Calculations with HSE06 in VASP are used to find, among 16 crystals of space group P-3m1, one whose minimum direct gap equals 2.39 eV within 0.20 eV. One candidate is calculated at a time. Prior to these calculations, all structures had been relaxed using PBE+D3(BJ). For every candidate, the mean atomic mass is available in advance, as shown here.

| candidate | mean atomic mass (u) |
|---|---|
| Bi2SeS2 | 112 |
| Sn2Se3S | 84 |
| Ti2SnS6 | 45 |
| Sn3Se4S2 | 82 |
| Hf3TiS8 | 70 |
| Sc2Zn2S5 | 42 |
| TiSn2S6 | 53 |
| MgH2O2 | 12 |
| ScAl2N3 | 23 |
| MgB2H8 | 5 |
| GaInSe2 | 86 |
| ZrHfS4 | 66 |
| Pt3SnS8 | 80 |
| ZrSnS4 | 56 |
| TiSn3Se6S2 | 78 |
| Zn2Al2S5 | 38 |

The search draws on a tendency seen in earlier results for crystals of space group P-3m1, where those with a higher mean atomic mass mostly have a smaller minimum direct gap.

The first candidate is Sn3Se4S2, with a minimum direct gap of 1.55 eV. Too low, so the search moves to a lower mean atomic mass. ZrHfS4, with 66 u, gives 2.31 eV. This value lies within the tolerance, which identifies the crystal sought. The search stops after two runs.